## Finding a crystal with a chosen minimum direct gap among crystals that contain nitrogen

For a set of 9 crystals that contain nitrogen, the task is to find one with a minimum direct gap of 1.219 eV, within 0.090 eV. Candidates are calculated one by one with PBE in GPAW. The crystal structures had been relaxed with PBEsol before these calculations.

The following table gives the known mean atomic mass of each candidate.

| candidate | structure | mean atomic mass (u) |
|---|---|---|
| SiGePbN4 | Pm | 52 |
| YGa4BN6 | P3m1 | 39 |
| Al3InN4 | Pmn2_1 | 31 |
| AlBN2 | R-3m | 16 |
| BeSiN2 | I-42d | 16 |
| Y3GaN4 | P3m1 | 49 |
| ZrSiGeN4 | Pm | 35 |
| Al2GaB3N6 | Cm | 20 |
| Hf3Ge3N8 | P-6 | 62 |

The choice was guided by earlier results for crystals that contain nitrogen, among which those with a higher mean atomic mass mostly have a smaller minimum direct gap. Starting with BeSiN2, the calculated minimum direct gap is 3.560 eV. The value lies above the target. The next candidate, Y3GaN4, has a higher mean atomic mass of 49 u and gives 1.239 eV. The search stopped here, since this crystal gives the required value within the tolerance.